At which biaxial strain in the (010) plane does the density of ScAlIn2O6 (Cm) come to 5.34 g/cm³, within 0.02 g/cm³? We answer this with SevenNet-0+D3(BJ) calculations in SevenNet. At present, runs can be done only at -2, -1, 0, +1 and +2 %.

Starting at 0 % gives 5.50 g/cm³. It is known that stretching a crystal usually lowers its density. With the value too high, the next setting is +1 %, and it gives 5.43 g/cm³.

The last two runs, joined by a straight line, point to about +2.3 %. The nearest setting available is +2 %, which gives 5.35 g/cm³. That lies within tolerance of the target of 5.34 g/cm³. The search ends after three runs.

Summary of all runs so far, in the order they were made:

```
strain (%),density (g/cm³)
0,5.50
1,5.43
2,5.35
```